Using VASP with BEEF-vdW, the maximum zone-centre phonon frequency without LO shift is calculated for one of 8 crystals that contain oxygen after another, until one comes within 10.00 cm⁻¹ of 702.30 cm⁻¹.

The mean nearest-neighbour distance of each candidate comes from earlier calculations and is collected in the following table.

```
candidate     structure  mean nearest-neighbour distance (Å)
SnO2             rutile                                2.097
Y3InO             Pm-3m                                2.598
Ca3InO            Pm-3m                                2.668
Li2O       antifluorite                                2.004
Y3AlO             Pm-3m                                2.564
Zr2Hf2O          P4/mmm                                2.448
Bi2SeO2          I4/mmm                                2.553
Mg2NbAlO6         Fm-3m                                2.035
```

The choice here is guided by earlier results for crystals that contain oxygen, where a larger mean nearest-neighbour distance has mostly come with a lower maximum zone-centre phonon frequency without LO shift. The first candidate is Bi2SeO2, and its maximum zone-centre phonon frequency without LO shift comes out as 409.87 cm⁻¹. Since the result is below the target, a crystal with a smaller mean nearest-neighbour distance comes next. SnO2, at 2.097 Å, gives 703.88 cm⁻¹. That is close enough to 702.30 cm⁻¹, which makes this the crystal the search was after.